# Finding the pressure that gives Hf3Ti4N7 (R-3m) the wanted lattice parameter c

For Hf3Ti4N7 (R-3m), the lattice parameter c is to be brought to 52.553 Å, within 0.040 Å, by varying the pressure. Calculations with SCAN in VASP supply the values. Runs can be performed at 0, 4, 8 and 16 GPa and at no other settings.

A first calculation at 0 GPa yields 52.679 Å. It is established that pressure usually shortens the lattice parameters. With the value so far too high, the search continues at 4 GPa. The result is 52.465 Å. No setting meets the tolerance. The target of 52.553 Å lies between the results for 0 GPa and 4 GPa, which are neighbouring settings, but neither result is close enough. The closer is 4 GPa, with 52.465 Å. A straight line between the two results reaches the target at about 2.4 GPa.